**Sr2TiRuO6 (P4/mmm): adjusting biaxial strain in the (100) plane to reach a chosen mean nearest-neighbour distance**

This search fixes the biaxial strain in the (100) plane for which Sr2TiRuO6 (P4/mmm) reaches a mean nearest-neighbour distance of 2.1362 Å, give or take 0.0008 Å. Calculations: PET-OMat-S, UPET. The only settings we can calculate are 0, +1.2, +2.4 and +3.6 %.

Starting point +3.6 %. Result: 2.1389 Å. We know that stretching a crystal usually moves its atoms apart. With the value too high, the next setting is +1.2 %, and it returns 2.1308 Å. From the last two runs a straight line gives roughly +2.8 %. We take +2.4 % as the nearest setting. Result: 2.1347 Å. The target of 2.1362 Å lies between the results for +2.4 % and +3.6 %, which are neighbouring settings, but neither result falls within the tolerance. The closest is +2.4 %, with 2.1347 Å. A straight line between the two results reaches the target at about +2.8 %. The search ends without a match.